## Share of Cl replaced by Br as a means of fixing the transverse speed of sound of NaCl (rock salt)

Target: a transverse speed of sound of 2.04 km/s ± 0.03 km/s for NaCl (rock salt). Parameter varied: share of Cl replaced by Br. Method: PBE, CP2K 2026.2. The available settings are limited to 0, 25, 50, 75 and 100 %, and each run uses one of these.

An initial run at 100 % returns 1.97 km/s.

Since the result at the extreme setting was already too low, the search continues on the one remaining side with 75 %, which gives 2.10 km/s. Settings 75 % and 100 % are neighbours, and the target of 2.04 km/s lies between their results. Neither result is acceptable. The closest is that for 75 %, namely 2.10 km/s, and linear interpolation between the two suggests the target would be met at about 87 %.